The question is which of 9 crystals of space group Pmc2_1 has an effective electron mass of 0.758 mₑ to within 0.020 mₑ. The effective electron mass is obtained candidate by candidate from PBE calculations in SIESTA.

From earlier calculations, the band gap of each candidate is already known, and the values are listed below.

```
candidate  band gap (eV)
YGaN2               1.20
BiSbTe3             0.44
MgZnSnO4            1.49
Cd2AgBiO4           0.86
KSiSn2P3            1.09
ScGaN2              2.42
TaNbO5              2.60
SrPbS2O8            4.24
GaInN2              0.43
```

Since earlier results for crystals of space group Pmc2_1 show that a larger band gap mostly comes with a larger effective electron mass, we choose the next candidate with this in mind.

For the first candidate, MgZnSnO4, the calculation gives 0.214 mₑ. As this falls short, the next choice is SrPbS2O8, whose band gap of 4.24 eV is larger, and its result is 1.157 mₑ. The value is too high. A smaller band gap should help, so we take TaNbO5, whose band gap is 2.60 eV, and obtain 0.729 mₑ. After three runs, the search stops without finding the crystal it was meant to find. The rule behind the search and the values obtained so far place the wanted band gap between 2.60 eV and 4.24 eV, but no remaining candidate has a band gap in that range. Of the crystals computed, TaNbO5 came closest, with 0.729 mₑ.